Value of the share of N replaced by C for a chosen lattice parameter a in Cu4SnN4 (P-43m)

The task is to find the share of N replaced by C at which Cu4SnN4 (P-43m) has a lattice parameter a of 4.7839 Å, within 0.0006 Å, using PET-OMat-S in UPET 0.3.1. Calculations are available only at the following settings: 0, 6.25, 12.5 and 25 %.

Starting at 12.5 %, the value comes out as 4.7870 Å. The result lies above the target, and one run cannot show which way to move. The run at 25 % gives 4.7935 Å. A straight line through the two latest runs gives about 6.5 %. Rounded to the nearest setting, 6.25 %, the run yields 4.7841 Å. The target of 4.7839 Å is thus met within the tolerance, and the search stops here.